Using r2SCAN+D3(BJ) in VASP, we calculate the maximum gap near the Fermi level of BaMg2Bi2 (P-3m1) at several values of the share of Bi replaced by Sn until it reaches 1.06 eV, within 0.03 eV. All structures had been relaxed with r2SCAN before the properties were calculated with a different method. Calculations are available only at 0, 8.33, 16.67 and 25 %, so the answer has to be chosen from among these settings.

The search opens with a run at 16.67 %, which gives 0.91 eV. This is too low, and with a single run it is not clear which way to go, so a second run is made at 0 %. It gives 1.08 eV.

This meets the target of 1.06 eV within the tolerance, which ends the search. By interpolation between the runs, the exact target of 1.06 eV corresponds to about 1.96 %.